At what number of layers does the mean nearest-neighbour distance of CuSbPCl (P3m1) reach 2.518 Å, within 0.001 Å? We answer this with PBE+D3(BJ) calculations in VASP. Runs are limited to 1, 2, 3 and 4 layers, and no intermediate settings are available.

The first run, at 1 layer, gives 2.502 Å. A value that is too low at the outermost setting leaves only one direction for the search. The next run therefore used 2 layers, and the value obtained was 2.508 Å.

The change was in the right direction but too small, so we move further to 3 layers and obtain 2.518 Å. This meets the target: at 3 layers the value is 2.518 Å, after three runs in total.